**Crystals of space group R3m: identification of a crystal with a target elastic constant C11**

Which of 15 crystals of space group R3m has an elastic constant C11 of 86.5 GPa within 10.0 GPa? Candidates are calculated one after the other with SevenNet-l3i5 in SevenNet.

Values of mean nearest-neighbour distance for each candidate, from earlier calculations, are listed below.

| candidate | mean nearest-neighbour distance (Å) |
|---|---|
| GaIn3Sb2P2 | 2.6525 |
| Y3GaInN5 | 2.3589 |
| Ga6InSb5P2 | 2.5623 |
| Zn7SeS6 | 2.3655 |
| MgZnO2 | 1.9951 |
| Al4AsP3 | 2.3871 |
| Ga2In2SbAs3 | 2.5841 |
| CdPbSe2 | 2.7700 |
| GaIn4As4P | 2.5829 |
| Mn2ZnCdTe4 | 2.7312 |
| MgOsP2 | 2.2986 |
| Nb2AlCo7Mo3 | 2.4707 |
| Ti3TaCo8 | 2.4819 |
| Ga5BiSb4 | 2.6844 |
| TiNbPb2O6 | 2.1172 |

Earlier results for crystals of space group R3m show that those with a larger mean nearest-neighbour distance mostly have a lower elastic constant C11. This guides the choice of candidates.

First run: GaIn3Sb2P2, with an elastic constant C11 of 65.3 GPa. The result falls short of the target. The next candidate has a smaller mean nearest-neighbour distance: Ga2In2SbAs3 (2.5841 Å), which gives 72.9 GPa. The linear estimate is a mean nearest-neighbour distance of about 2.4617 Å. Among the candidates not yet calculated, Nb2AlCo7Mo3 is closest with 2.4707 Å. It gives 369.8 GPa. A straight line through the last two results puts the target at a mean nearest-neighbour distance of about 2.5789 Å. Of the remaining candidates, GaIn4As4P comes nearest (2.5829 Å), and it gives 86.1 GPa. This crystal is the one sought, and the search ends.